This brief seeks the share of Li replaced by Na that brings the lattice parameter a of LiH2ClO (Cmcm) to 7.8426 Å within 0.0200 Å, using r2SCAN in the unnamed plane-wave code. The choice of setting is confined to 0, 25, 50, 75 and 100 %.

First run: 7.9000 Å at 75 %. This lies above the target, and one point gives no direction. A second run at 100 % returns 7.9564 Å. By a linear estimate the target lies at about 50 %. The nearest setting is 50 %, and it returns 7.8433 Å. With 7.8433 Å at 50 %, the target of 7.8426 Å is reached after three runs.

All runs described above are listed below in the order in which they were carried out.

| share replaced (%) | a (Å) |
|---|---|
| 75 | 7.9000 |
| 100 | 7.9564 |
| 50 | 7.8433 |